At what strain along [001] under uniaxial stress does the density of HfTi2CN2 (I4/mmm) equal 8.65 g/cm³ to within 0.01 g/cm³? This is determined by PBEsol calculations in VASP 6.6.1. Runs can be performed at -4.5, -3, -1.5 and 0 %, and at no other setting.

The first run, at -3 %, gives 8.56 g/cm³.

Present result: too low. Relevant relation: stretching a crystal usually lowers its density. Next setting: -4.5 %. Result at -4.5 %: 8.65 g/cm³.

The result lies within the tolerance, so the search ends here.